Looking through crystals that contain antimony for the required band gap

My aim is a crystal among 10 crystals that contain antimony with a band gap of 0.40 eV, give or take 0.03 eV. I run HSE06 calculations in the unnamed plane-wave code for one candidate after another. The following table lists the known mean atomic mass for each candidate.

```
candidate	structure	mean atomic mass (u)
Al2B4Sb2AsP3	Cm	42
ZrNi2Sb	P6_3/mmc	83
Al5Ga2InSb4As4	P1	73
LaZnAuSb2	P3m1	129
AgSbSeS	R3m	85
Ga4SbAs4N	R3m	71
BiSb7	R3m	133
In2Au2SnSb	R3m	144
In4Bi3Sb	P-43m	151
Ga7InSb8	F-43m	99
```

I used a trend from earlier results for crystals that contain antimony. Those with a higher mean atomic mass mostly have a smaller band gap. I started with ZrNi2Sb. Its band gap comes out as 0.00 eV. The value is below the target. I therefore chose Al2B4Sb2AsP3, with its lower mean atomic mass of 42 u, and got 1.08 eV. From a linear estimate over the last two runs, the mean atomic mass should be about 68 u. The closest remaining candidate is Ga4SbAs4N at 71 u, which gives 0.42 eV. This crystal meets the target of 0.40 eV, and I stopped the search here.